At which strain along [100] under uniaxial stress does the volume per atom of InCuAu2Sn4 (P2/m) reach 24.43 Å³, within 0.01 Å³? MACE-MPA-0 calculations in MACE answer this. The answer is limited to the computed settings, which are 0, +0.75, +1.5 and +2.25 %.

A first calculation at +1.5 % yields 24.50 Å³. So far the value is too high. It is known that stretching a crystal usually gives it more volume. Accordingly 0 % is tried next and yields 24.38 Å³. Drawing a straight line through the last two runs puts the target near +0.63 %. The closest available setting is +0.75 %, which gives 24.44 Å³. With this run the target of 24.43 Å³ is reached within the tolerance, after three runs in all.